Task: determine the biaxial strain in the (001) plane for which the Fermi velocity of TiGeSnC (Pmm2) equals 3.497 ×10⁵ m/s to within 0.020 ×10⁵ m/s, using PBE calculations in VASP. Calculations can only be run at the following settings: -1, -0.5, 0, +0.5 and +1 %.

Run 1 at 0 %: 3.528 ×10⁵ m/s.

This is too high, and one run does not show which way to go, so a second run is made at -1 %. It gives 3.671 ×10⁵ m/s.

The last step went the wrong way, so we go to +0.5 %, on the other side. It gives 3.444 ×10⁵ m/s.

So no available setting reaches 3.497 ×10⁵ m/s within the tolerance: 0 % and +0.5 % are neighbours whose results lie on either side of it. We settle on 0 %, the closer of the two, with 3.528 ×10⁵ m/s. By linear interpolation the target corresponds to about +0.18 %.